Among 11 crystals of space group P3m1, we seek a mean nearest-neighbour distance of 2.2458 Å, allowing a deviation of 0.0300 Å. Calculations with PBE+D4 in CP2K 2026.2 proceed one candidate at a time. The following table lists the mean atomic mass of each candidate, which is known beforehand.

<table>
<tr><th>candidate</th><th>mean atomic mass (u)</th></tr>
<tr><td>GaBSbN</td><td>54.08</td></tr>
<tr><td>LiGaO2</td><td>27.17</td></tr>
<tr><td>Ga2AsP</td><td>61.34</td></tr>
<tr><td>In2AsP</td><td>83.88</td></tr>
<tr><td>Ga2In2TeSe3</td><td>91.70</td></tr>
<tr><td>AlIn2Sb2P</td><td>88.52</td></tr>
<tr><td>Al2AsP</td><td>39.96</td></tr>
<tr><td>AlBSbAs</td><td>58.62</td></tr>
<tr><td>GaInSb2</td><td>107.02</td></tr>
<tr><td>Zn3HgSe2S2</td><td>77.35</td></tr>
<tr><td>AlGaInAs3</td><td>72.72</td></tr>
</table>

For crystals of space group P3m1, previous results indicate that mean atomic mass and mean nearest-neighbour distance mostly rise together, so that a higher mean atomic mass points to a larger mean nearest-neighbour distance. This serves as a guide in the search.

1. For Ga2AsP, our first candidate, the calculation yields 2.3917 Å.
2. Since the result exceeds the target, the next candidate has a lower mean atomic mass. We take GaBSbN (54.08 u) and find 1.8624 Å.
3. Drawing a straight line through the two latest results, we expect the target at a mean atomic mass of roughly 59.34 u. AlBSbAs, with 58.62 u, lies nearest among the rest. It yields 2.2380 Å.

With this crystal the search reaches its goal. It takes three runs in all.